We look for the strain along [111] under uniaxial stress that gives LiAl (Fd-3m) a volume per atom of 15.1 Å³, within 0.1 Å³. Each run is a PBE+D4 calculation in CP2K. Runs were possible at a fixed set of settings only. These were -3, -1.5, 0, +1.5 and +3 %.

The search begins at −1.5 %, with a result of 15.4 Å³. The current value is too high. Here the physics helps, since stretching a crystal usually gives it more volume. The next setting is therefore −3 %. It gives 15.2 Å³. The value is within the tolerance. No further runs are needed.